Among 11 crystals that contain carbon, which one reaches a mean nearest-neighbour distance of 2.2509 Å, to within 0.0300 Å? Candidates are calculated one by one with PBE in VASP 6.6.1. For all candidates the mean atomic mass is known in advance:

```
candidate,structure,mean atomic mass (u)
Li2Be2CS,P4mm,12.7
SnC3O8,P3m1,23.6
Ti2Mo2SiC3,P6_3/mmc,44.0
VAlC2,P3m1,25.5
V5C2N3,R-3m,32.1
TaSiC2,P3m1,58.3
Ag6CS,P-6m2,86.4
BC2N,P222_1,12.2
TaMo4CN4,P-6m2,63.3
Mg6Cd2CN,P4/mmm,39.7
Ta2NbC3,P-3m1,81.8
```

For crystals that contain carbon, those whose mean atomic mass is higher have mostly had a mean nearest-neighbour distance that is larger as well, according to earlier results. That guides which candidate comes next. Starting with BC2N, the mean nearest-neighbour distance is 1.5554 Å. The value falls short, so I move to TaMo4CN4, where the mean atomic mass is higher (63.3 u). It gives 2.1919 Å. Since the value is too low, a higher mean atomic mass is needed. Ta2NbC3 has 81.8 u and gives 2.2329 Å. With this, the crystal that meets the target of 2.2509 Å is found, and the search ends.